# The share of Si replaced by Al at which Si2GeSn (P-4m2) reaches a target lattice parameter a

The question is which share of Si replaced by Al gives Si2GeSn (P-4m2) a lattice parameter a of 4.0947 Å, within 0.0010 Å. It is answered by calculations with MACE-MPA-0, carried out in MACE. Calculations are available only at the following settings: 0, 6.25, 12.5 and 25 %.

At 6.25 %, the first run yields 4.0863 Å. This is too low, and one run does not show which way to move, so a second run is made at 0 %. It gives 4.0799 Å. A linear estimate from the last two runs puts the target at about 14.5 %. The closest setting available is 12.5 %, and it gives 4.0944 Å. This value is acceptable, being within the tolerance, and the search concludes with three runs in all.